We sought the pressure at which the lattice parameter a of LiCl (rock salt) reached 4.9813 Å to within 0.0100 Å, using CHGNet 0.3.0 calculations in the chgnet package. The available runs covered 0, 1.5, 3, 4.5 and 6 GPa and no other settings.

At 1.5 GPa, the first result was 5.0884 Å. 4.5 GPa came next and gave 4.9841 Å. It was chosen because the value had been too high and pressure usually shortens the lattice parameters. The value was within the tolerance, which ended the search.